We now ask which of 13 crystals that contain antimony has a mean nearest-neighbour distance of 2.529 Å, within 0.030 Å. The mean nearest-neighbour distance is calculated with SevenNet-l3i5 in SevenNet 0.13.0, one candidate at a time.

Below, the candidates are listed with their mean atomic mass, which we know beforehand.

| candidate | mean atomic mass (u) |
|---|---|
| Ga2In2SbAs3 (R3m) | 89 |
| GaB3Sb2P2 (R3m) | 51 |
| MnCoBiSb3 (Pm) | 115 |
| NbBiSb2O10 (Pm) | 50 |
| SiSb2O5 (Cmc2_1) | 44 |
| Ga5BiSb4 (R3m) | 104 |
| SrSbO3 (cubic perovskite) | 51 |
| OsSbS (P2_1/c) | 115 |
| Al2GaSbAs2 (I-4m2) | 66 |
| CuSbTeSe (P3m1) | 98 |
| AlGa4SbAsP3 (Cm) | 60 |
| Cd3Sb2 (Pn-3m) | 116 |
| MnNiSb (half-Heusler) | 78 |

To choose among the candidates, we use a trend seen in earlier results for crystals that contain antimony: those with a higher mean atomic mass mostly show a larger mean nearest-neighbour distance.

For MnCoBiSb3, the first crystal we calculate, the mean nearest-neighbour distance is 2.595 Å. Since the value is too high, the next candidate should have a lower mean atomic mass. We take CuSbTeSe, with 98 u, which gives 2.562 Å. From a linear estimate based on the last two runs, the target should lie at a mean atomic mass near 81 u. The closest candidate left is MnNiSb, with 78 u. Its result is 2.552 Å. With this, the target of 2.529 Å is met, and the search among the crystals ends.